Tuning the mean nearest-neighbour distance of Mg2ZnO3 (P-6m2) through the strain along [1-100] under uniaxial stress

We now ask at which strain along [1-100] under uniaxial stress the mean nearest-neighbour distance of Mg2ZnO3 (P-6m2) reaches 2.0224 Å, to within 0.0008 Å, and we answer this with calculations using PBE in VASP. The calculations, however, can be carried out only at -1.2, 0, +1.2 and +2.4 %, so any answer has to come from among these settings.

At 0 %, the first calculation gives a value of 2.0288 Å. We know that stretching a crystal usually moves its atoms apart. With the current value too high, this points us toward −1.2 %, and the run there gives 2.0228 Å. The result therefore lies close enough to the target of 2.0224 Å, and we stop after two runs.